We sought the crystal among 9 films that contain aluminium whose ionisation energy is 6.60 eV, within 0.07 eV. The ionisation energy was calculated for one candidate at a time with LDA in CP2K. All structures were first relaxed with r2SCAN, a method other than the one used here. The band gap of each candidate is known from earlier calculations and is listed below.

<table>
<tr><th>candidate</th><th>crystal structure</th><th>film</th><th>band gap (eV)</th></tr>
<tr><td>Al2Ga2GeO8(001)</td><td>C2/m</td><td>22.9 Å</td><td>1.442</td></tr>
<tr><td>Al2GaInSb4(010)</td><td>Cm</td><td>11.0 Å</td><td>0.604</td></tr>
<tr><td>GaAlP2(11-20)</td><td>P3m1</td><td>5.8 Å</td><td>1.160</td></tr>
<tr><td>Al2In2BP5(010)</td><td>Cm</td><td>7.7 Å</td><td>1.201</td></tr>
<tr><td>AlGa3PN3(010)</td><td>Cm</td><td>5.0 Å</td><td>1.294</td></tr>
<tr><td>GaAlN2(100)</td><td>Pca2_1</td><td>10.9 Å</td><td>2.183</td></tr>
<tr><td>AlInAs2(100)</td><td>Pmn2_1</td><td>8.3 Å</td><td>1.250</td></tr>
<tr><td>Al2O3(11-20)</td><td>R3m</td><td>4.5 Å</td><td>2.821</td></tr>
<tr><td>Sc3AlN4(010)</td><td>C2/m</td><td>7.7 Å</td><td>0.547</td></tr>
</table>

For films that contain aluminium, earlier results indicate that the ionisation energy is mostly higher where the band gap is larger. The choice of candidates follows this trend.

Al2In2BP5(010) was calculated first and gave an ionisation energy of 5.60 eV. The last result fell short of the target. We therefore moved to a larger band gap and calculated GaAlN2(100) (2.183 eV), obtaining 5.94 eV. To raise the result, the next candidate needed a larger band gap. Al2O3(11-20), with 2.821 eV, gave 6.55 eV. It is therefore the crystal that was looked for. The search required three runs.